# Finding a crystal with a chosen bulk modulus among crystals of space group P4/mmm

One at a time, candidates from 12 crystals of space group P4/mmm are calculated with PBE in the unnamed plane-wave code, until one shows a bulk modulus of 108 GPa within 6 GPa.

The candidates and their mean nearest-neighbour distance, as found in earlier calculations, are as follows.

```
candidate   mean nearest-neighbour distance (Å)
BaHfAl2O6                                2.0110
CoRuSi4                                  2.3367
Si2GeSn                                  2.7235
TiVZn6                                   2.7143
WMoO6                                    1.9102
Eu2TeS                                   3.1175
Ba2ZrNbO6                                2.2433
InNi2Ag                                  2.7123
K6BiAs                                   3.6411
Al8CoCuRu2                               2.4805
BaSrHf2O6                                2.2532
AlFeCo2                                  2.4689
```

The choice is guided by a trend seen in earlier results for crystals of space group P4/mmm: those with a larger mean nearest-neighbour distance mostly show a lower bulk modulus.

First, CoRuSi4 is calculated. Its bulk modulus is 170 GPa.

That is too high, so a crystal with a larger mean nearest-neighbour distance comes next: Si2GeSn, whose mean nearest-neighbour distance is 2.7235 Å. It gives 72 GPa.

By a linear estimate from the last two results, the target lies near a mean nearest-neighbour distance of 2.5814 Å. The closest remaining candidate is Al8CoCuRu2 (2.4805 Å), which gives 118 GPa.

To bring the value down, a crystal with a larger mean nearest-neighbour distance is chosen: InNi2Ag, at 2.7123 Å. It gives 129 GPa.

This step, to InNi2Ag, went against the rule of thumb and away from the target. The mean nearest-neighbour distance is therefore not everything, and the search continues. Since the value is too high, the search turns to a larger mean nearest-neighbour distance, choosing TiVZn6 (2.7143 Å). It gives 108 GPa.

This is the crystal the search was looking for, found after five runs.